# Search over share of Bi replaced by As for a target density in BaMg2Bi2 (P-3m1)

The question is at which share of Bi replaced by As the density of BaMg2Bi2 (P-3m1) reaches 5.226 g/cm³, within 0.090 g/cm³. Calculations with PET-OMAD-S in UPET 0.3.1 answer it. Runs are available only at 0, 25, 50, 75 and 100 %.

The first setting is 100 %. It gives 4.208 g/cm³. The starting setting was the most extreme one available. Its value fell short of the target. Settings on the far side do not exist, so the search moved the other way. With 75 %, the value is 4.747 g/cm³. From a straight line through the last two runs, the target lies at about 53 %. At 50 %, the nearest setting, the result is 5.237 g/cm³. No further runs are needed. The tolerance is met.